## Determination of the biaxial strain in the (0001) plane at which Na3P (P6_3/mmc) attains a prescribed minimum direct gap

Calculations with PBEsol, performed with Elk 10.4.9, are used to establish at which biaxial strain in the (0001) plane the minimum direct gap of Na3P (P6_3/mmc) comes to 0.450 eV within 0.005 eV. The settings open to calculation are restricted to -2, -1, 0, +1 and +2 %.

The first run, at +2 %, gives 0.384 eV. The first run was made at the outermost setting available, and the value it gave lies below the target. Only settings on one side therefore remain, and the next run is made at 0 %, which gives 0.448 eV. This value lies within the tolerance of the target, so the search is concluded after two runs.